# Screening crystals that contain indium for a target effective hole mass

Using LDA in SIESTA 5.4.2, I went through 12 crystals that contain indium one at a time to find one with an effective hole mass of 0.95 mₑ, allowing 0.02 mₑ. The crystal structures had been relaxed with r2SCAN before these calculations. For each candidate, the minimum direct gap from earlier calculations is shown in the table.

| candidate | structure | minimum direct gap (eV) |
|---|---|---|
| AlGaInP3 | P6_3mc | 0.9 |
| Sc3In4BN8 | P3m1 | 0.6 |
| AlGa4In3P8 | Pm | 1.0 |
| AlInP2 | R3m | 1.4 |
| Ga5InP6 | P3m1 | 1.1 |
| Sc2AlInN4 | C2/m | 1.7 |
| ZnIn4CdSe8 | C2 | 0.9 |
| ScAl3In4N8 | Pm | 1.2 |
| AlIn5As2P4 | P3m1 | 0.4 |
| InHO2 | Pmn2_1 | 1.8 |
| Ba2YInSe5 | Cmc2_1 | 1.1 |
| YSc2InN4 | C2/m | 1.2 |

In earlier results for crystals that contain indium, the effective hole mass was mostly larger when the minimum direct gap was larger, which I used to pick the next candidate. First I calculated ZnIn4CdSe8. Its effective hole mass was 0.24 mₑ. The result was below the target, so the next candidate needed a larger minimum direct gap. I chose InHO2 (1.8 eV), which gave 0.96 mₑ. That matched the target of 0.95 mₑ within the tolerance, which made this crystal the answer.